Which of these 15 crystals that contain manganese has a longitudinal speed of sound of 7.754 km/s, within 0.200 km/s? The longitudinal speed of sound is calculated for one candidate at a time with PET-OMat-S in UPET.

From earlier calculations, we already know the volume per atom of every candidate. The table lists them.

```
candidate,structure,volume per atom (Å³)
Mn6GaInC2,R-3m,11.54
MnNiPt,P3m1,13.62
Na2Ta3MnO8,R3m,13.00
MnFeCo2,I-4m2,10.90
MnCdS2,Cm,24.02
MnFeNiPt,Cmmm,12.12
Mn4Hg2SeS5,P3m1,24.46
MnCo3,P4/mmm,11.42
Mn2In8CuAu,P422,20.75
MnCo2Ni2,R-3m,10.84
MnCoB2,I-4m2,8.03
Mn4Co2SiGe,P-4m2,11.48
MnFeNi3Pt3,P-4m2,13.20
Mn2SiO4,spinel,10.86
Mn6GaSn,P-6m2,13.23
```

For crystals that contain manganese, the volume per atom and the longitudinal speed of sound have mostly moved in opposite directions in earlier results. So we pick candidates with that in mind.

First up is MnCo3, with a longitudinal speed of sound of 5.418 km/s.

The value falls short, so we pick MnCoB2, with a smaller volume per atom of 8.03 Å³. Its result is 8.207 km/s.

That is too high, so next is a crystal with a larger volume per atom. This is Mn2SiO4, at 10.86 Å³, and it gives 7.707 km/s.

This crystal meets the target, and we stop.